# Search among crystals of three elements for a given shear modulus

We search 14 crystals of three elements for a shear modulus of 51.70 GPa, within 3.00 GPa. One candidate is calculated at a time, with SevenNet-0 in SevenNet.

The following table gives the known mean nearest-neighbour distance of the candidates. All values are from earlier calculations.

| candidate | mean nearest-neighbour distance (Å) |
|---|---|
| AuSbTe2 (P3m1) | 2.843 |
| Zn2CuO3 (P3m1) | 1.987 |
| WMo3C4 (Pmm2) | 2.196 |
| Ga4InN5 (R3m) | 1.973 |
| SiCO4 (P2) | 1.451 |
| TaNbC2 (P-6) | 2.137 |
| Mn3CoB4 (Pm) | 1.959 |
| WTeO6 (R32) | 1.931 |
| Zn5PbTe6 (P3m1) | 2.716 |
| HfMoO4 (P2_1/c) | 2.049 |
| Mg6CdSn (P4/mmm) | 3.137 |
| Cu5Au5Sn2 (P2_1) | 2.717 |
| Ti3Co2Mo (Fmm2) | 2.506 |
| MnCoAs2 (Pmn2_1) | 2.347 |

The search relies on a rule for crystals of three elements. From earlier results, those with a larger mean nearest-neighbour distance mostly show a lower shear modulus.

The first candidate is HfMoO4. Its shear modulus comes out as 62.25 GPa. Too high. We pick a candidate with a larger mean nearest-neighbour distance, WMo3C4 (2.196 Å). The result is 136.81 GPa. The result for WMo3C4 does not follow the rule of thumb. So mean nearest-neighbour distance does not explain everything. The search continues. To bring the value down, the next pick had a larger mean nearest-neighbour distance. It was Mg6CdSn, whose mean nearest-neighbour distance was 3.137 Å, and the result was 6.79 GPa. The last two results give a linear estimate: a mean nearest-neighbour distance of about 2.812 Å. Of the candidates left, AuSbTe2 is closest, at 2.843 Å. It gives 1.93 GPa. AuSbTe2 goes the wrong way. The mean nearest-neighbour distance alone does not decide the result. We continue. With the value below the target, Ti3Co2Mo is tried next for its smaller mean nearest-neighbour distance of 2.506 Å. The result is 26.97 GPa. Too low. We pick a candidate with a smaller mean nearest-neighbour distance, MnCoAs2 (2.347 Å). The result is 49.75 GPa. This is the one that was looked for. The search stops after six runs.